Using UPET 0.3.1 with PET-MAD-S 1.6+D3(BJ), the workflow calculates the mean nearest-neighbour distance of 15 crystals of two elements one by one until it finds a value of 2.32 Å, within 0.05 Å.

Already known for every candidate, the mean atomic mass is given in the following table.

\begin{tabular}{lrr}
\hline
candidate & structure & mean atomic mass (u) \\
\hline
CdSe & wurtzite & 95.69 \\
MgBr2 & rutile & 61.37 \\
Ta2O5 & Cmmm & 63.13 \\
As2S3 & R-3m & 49.20 \\
AlP & R-3m & 28.98 \\
BaS & NiAs type & 84.70 \\
CsH & CsCl type & 66.96 \\
WS2 & P6\_3/mmc & 82.65 \\
ScN & rock salt & 29.48 \\
CaC2 & C2/c & 21.37 \\
Mg3Sb2 & P-3m1 & 63.29 \\
SrF2 & rutile & 41.87 \\
SiS2 & CdI2 type & 30.74 \\
MgF2 & rutile & 20.77 \\
MgCl2 & rutile & 31.74 \\
\hline
\end{tabular}

Since, among crystals of two elements, the mean nearest-neighbour distance has mostly been larger where the mean atomic mass is higher, the workflow takes this into account when choosing the next candidate. The first candidate is CdSe, whose mean nearest-neighbour distance comes out as 2.64 Å. This is too high, so the next candidate should have a lower mean atomic mass. The choice is WS2, whose mean atomic mass is 82.65 u, and it gives 2.41 Å. With the last result too high, CsH is chosen next for its lower mean atomic mass of 66.96 u. Its calculation gives 3.28 Å. For CsH the value moved away from the target, which the rule of thumb did not predict. The mean atomic mass therefore does not decide the outcome alone, and the search continues. Since the result lies above the target, a crystal with a lower mean atomic mass is taken next: MgF2, at 20.77 u, which gives 1.97 Å. From the last two points, a linear estimate suggests a mean atomic mass of roughly 33.11 u. The candidate nearest to this is MgCl2, with 31.74 u, and its result is 2.48 Å. The linear estimate from the last two results is a mean atomic mass of about 28.30 u. Among those left, AlP lies closest (28.98 u) and gives 2.30 Å. This crystal satisfies the target within the tolerance, which ends the search after six runs.